## Lattice parameter a of MgO (rock salt) as a function of share of O replaced by Se

Calculations with PBEsol+D3 in SIESTA are used to find the share of O replaced by Se at which MgO (rock salt) attains a lattice parameter a of 4.187 Å, to within 0.060 Å. Runs can be carried out at 0, 25, 75 and 100 %, and at no other setting.

A first calculation at 100 % yields 5.451 Å. The value from the first run, made at the end of the available range, is too high. The search accordingly moves to the settings that remain on one side, beginning with 25 %, which gives 4.646 Å. The value moved toward the target without reaching it, and the search continues further at 0 %, which gives 4.212 Å. The target of 4.187 Å is thereby met within the tolerance, and the search ends after three runs.